The task is to find the pressure at which the Fermi velocity of Cu2AsCl (P3m1) reaches 5.050 ×10⁵ m/s, within 0.030 ×10⁵ m/s, using r2SCAN calculations in VASP 6.6.1. Only the settings 0, 1.5, 3 and 4.5 GPa were available for the runs.

The first run, at 4.5 GPa, gives 5.118 ×10⁵ m/s. With the first setting already at the limit of the range and its result too high, every remaining candidate lies on one side. Next in line is 1.5 GPa, with a result of 4.797 ×10⁵ m/s. The target lies between the results at 1.5 GPa and 4.5 GPa, so the next run is at 3 GPa, between them. It gives 4.958 ×10⁵ m/s. Between 3 GPa and 4.5 GPa, two neighbouring settings, the result passes through 5.050 ×10⁵ m/s, but neither one lies within the tolerance. The nearest result is 5.118 ×10⁵ m/s for 4.5 GPa. A straight line between them would reach the target at roughly 3.9 GPa.

The table that follows gives every run in the sequence in which it was carried out.

\begin{tabular}{lr}
\hline
pressure (GPa) & mean Fermi velocity (×10⁵ m/s) \\
\hline
4.5 & 5.118 \\
1.5 & 4.797 \\
3 & 4.958 \\
\hline
\end{tabular}